The question is at which biaxial strain in the (0001) plane the volume per atom of HfWN2 (P-6m2) reaches 10.822 Å³, within 0.030 Å³. I answered it with PBE calculations in GPAW. Only the following settings are available for the runs: -2.4, -1.2, 0, +1.2 and +2.4 %.

At 0 % the result is 10.979 Å³.

At this point the result is too high. The physics helps here: stretching a crystal usually gives it more volume. So -1.2 % is the sensible next step, and it returns 10.823 Å³.

That meets the target within the tolerance, and the search ends here.